We sought, among 13 crystals of space group Amm2, a crystal with an effective hole mass of 1.89 mₑ, within 0.06 mₑ. The effective hole mass was calculated for one candidate at a time with PBE in CP2K.

The minimum direct gap of each candidate, as known from earlier calculations, is listed in the table below.

| candidate | minimum direct gap (eV) |
|---|---|
| Ba2NbBiO6 | 0.934 |
| BaZr3Pb2O9 | 3.356 |
| LaNbPb2O6 | 2.872 |
| CsHf2AlS5O | 1.425 |
| SrHf2PbO6 | 3.678 |
| SrZr2PbO6 | 3.682 |
| Ga4Tl4TeSe6S | 0.544 |
| KScHf2O6 | 3.561 |
| ScNbPb2O6 | 2.729 |
| AlInB2P4 | 0.414 |
| SrTi2PbO6 | 2.624 |
| NaZr2BiO6 | 3.691 |
| NaYZr2O6 | 3.895 |

Among crystals of space group Amm2, a larger minimum direct gap has in earlier results mostly gone with a larger effective hole mass. The selection of candidates was guided accordingly.

For AlInB2P4, taken first, the result is 0.28 mₑ. Since the result is too low, a candidate with a larger minimum direct gap was selected, namely NaZr2BiO6 (3.691 eV), which gives 1.89 mₑ. The search thus ends with this crystal, whose value agrees with the target of 1.89 mₑ within the tolerance.